We search 10 crystals of 5 elements for a mean nearest-neighbour distance of 2.639 Å, within 0.020 Å, using PBE calculations in CP2K 2026.2, one candidate after another.

For every candidate, the mean atomic mass is already available:

```
candidate       structure  mean atomic mass (u)
Ba2SrZr2Nb2O12       R-3m                    49
Ga2In2SbAsP2         P3m1                    78
LaYTaNbO8              P2                    52
La2Ga2SbAsP2         Pmm2                    84
TaNbW6Si6Ge2         Fmm2                   106
BaCaZrHfO6           Pmmm                    54
HfTiZn2Cu4Se8          C2                    78
CsRbScInF6          F-43m                    49
Sc2AlGaIn2N6           Cm                    42
Cd2Hg2TeSe2S         Cmm2                   118
```

For crystals of 5 elements, the mean atomic mass and the mean nearest-neighbour distance mostly rise together in earlier results, with a higher mean atomic mass going with a larger mean nearest-neighbour distance. The choice below follows this.

The first candidate is Ba2SrZr2Nb2O12, with a mean nearest-neighbour distance of 2.174 Å.

With the value below the target, TaNbW6Si6Ge2 is chosen for its higher mean atomic mass of 106 u. It yields 2.625 Å.

At 2.625 Å, TaNbW6Si6Ge2 meets the target, and the search ends after two runs.